**Selecting among crystals of three elements by minimum optical phonon frequency**

This memo describes a search among 11 crystals of three elements for a crystal whose minimum optical phonon frequency is 60 cm⁻¹, within 3 cm⁻¹. Each candidate is calculated in turn with PET-OMAD-S in UPET 0.3.1.

From earlier calculations, the bulk modulus is already known for each candidate. The values are as follows.

```
candidate  structure  bulk modulus (GPa)
Ga3As2P        I-4m2                  68
AlGa2Sb3        P3m1                  48
Ca2InSb         Amm2                  38
YInAg2       Heusler                  82
LiSbS2          R-3m                  43
InAlSb2          R3m                  47
BaLiSb      P6_3/mmc                  31
TaNbRu6       P4/mmm                 280
HfVB2         Pmn2_1                 211
Re2SiGe         P2_1                 237
InB3P4         P-4m2                 126
```

Earlier results for crystals of three elements show that those with a higher bulk modulus mostly have a higher minimum optical phonon frequency. This guides the choice of candidates. Starting with YInAg2, the calculated minimum optical phonon frequency is 91 cm⁻¹. That is too high. A candidate with a lower bulk modulus is needed, so BaLiSb (31 GPa) comes next and gives 62 cm⁻¹. This crystal meets the requirement, and the search ends here.